Using CP2K with LDA, the workflow calculates the minimum direct gap of 15 films that contain nitrogen one by one until it finds a value of 2.08 eV, within 0.08 eV. For each candidate, the mean nearest-neighbour distance is known from previous calculations. The values are as follows.

| candidate | crystal structure | film | mean nearest-neighbour distance (Å) |
|---|---|---|---|
| Al4Ga3In2N9(010) | – | 14 Å, In at the surface | 1.9114 |
| YSc2N3(010) | Immm | 4.6 Å | 2.1331 |
| AlGaPN(11-20) | R3m | 7.1 Å | 1.9636 |
| Sc2Al5Ga3N10(11-20) | – | 8 Å, Sc at the surface | 1.8723 |
| AlB2N3(010) | Cm | 6.6 Å | 1.5189 |
| Si15As2N18(0001) | – | 7 Å, As at the surface | 1.7842 |
| Ca2ZnN2(100) | I4/mmm | 3.6 Å | 1.9587 |
| Al5Ga3B2N10(11-20) | – | 8 Å, B at the surface | 1.7251 |
| Al2GaN3(010) | – | 14 Å, Al at the surface | 1.8598 |
| Sc2Al3N5(001) | – | 10 Å, Sc at the surface | 2.0041 |
| Sc2AlN3(100) | C2/m | 9.2 Å | 2.0283 |
| Ca2IN(11-20) | R-3m | 5.6 Å | 2.5007 |
| AlGaB2N4(11-20) | P3m1 | 5.8 Å | 1.5406 |
| Sc2InN3(010) | Immm | 4.5 Å | 2.1666 |
| B3AsN2(100) | Imm2 | 7.1 Å | 1.6069 |

The choice is guided by earlier results for films that contain nitrogen, where the minimum direct gap is mostly smaller when the mean nearest-neighbour distance is larger.

Beginning with Ca2ZnN2(100), the workflow obtains a minimum direct gap of 0.60 eV.

Since the result lies below the target, a crystal with a smaller mean nearest-neighbour distance is taken next: AlB2N3(010), at 1.5189 Å, which gives 2.32 eV.

Drawing a straight line through the two most recent results places the target near a mean nearest-neighbour distance of 1.5803 Å. The nearest remaining crystal is B3AsN2(100), at 1.6069 Å, which yields 1.53 eV.

Following a straight line through the previous two results, the target should lie at a mean nearest-neighbour distance near 1.5456 Å. Of the crystals not yet calculated, AlGaB2N4(11-20) (1.5406 Å) is closest, giving 2.10 eV.

The target is met by AlGaB2N4(11-20), with 2.10 eV, and the workflow finishes after four runs.